Of 10 crystals of three elements, which reaches a longitudinal speed of sound of 9.052 km/s, within 0.200 km/s? Calculations with PET-OMat-S in UPET 0.3.1 answer this, one candidate at a time. The candidates and their known mean atomic mass are as follows.

| candidate | structure | mean atomic mass (u) |
|---|---|---|
| Zr4SiGe3 | Pmm2 | 76.36 |
| SnPbTe2 | P4/mmm | 145.28 |
| WMo2N3 | P6_3/mmc | 69.63 |
| Al2TeSe2 | P1 | 67.90 |
| K4CdP2 | R-3m | 47.25 |
| Sc5FeN6 | P-3m1 | 30.39 |
| NbVO4 | P-42_1m | 34.64 |
| Al2Ni3Pt3 | Fmmm | 101.91 |
| Fe3NiPt2 | C2/m | 102.73 |
| CaPbBi2 | P4/mmm | 166.31 |

For crystals of three elements, earlier results link a higher mean atomic mass to a lower longitudinal speed of sound in most cases. The choice follows this rule.

1. The first candidate is Zr4SiGe3, with a longitudinal speed of sound of 5.280 km/s.
2. The value lies below the target, so Sc5FeN6 is chosen for its lower mean atomic mass, 30.39 u. It yields 9.086 km/s.

This meets the target within the tolerance, so the search ends here with this crystal.